The question is at which share of Ca replaced by Pb the density of CaF2 (fluorite) reaches 5.25 g/cm³, within 0.20 g/cm³. I answer it with HSE06 calculations in the unnamed code. The protocol allows runs at 0, 25, 50, 75 and 100 % and at no other settings.

At 50 %, the first calculation yields 5.75 g/cm³. Too high so far. Since a single point does not tell me the direction, I run at 100 % as well and obtain 7.72 g/cm³. Since the last step moved away from the target, I turn to 25 %. The result is 4.54 g/cm³. No available setting meets the tolerance. The target of 5.25 g/cm³ lies between the results for 25 % and 50 %, which are neighbouring settings, but neither result is close enough. The closer of the two is 50 %, at 5.75 g/cm³. A straight line between the two results reaches 5.25 g/cm³ at about 40 %.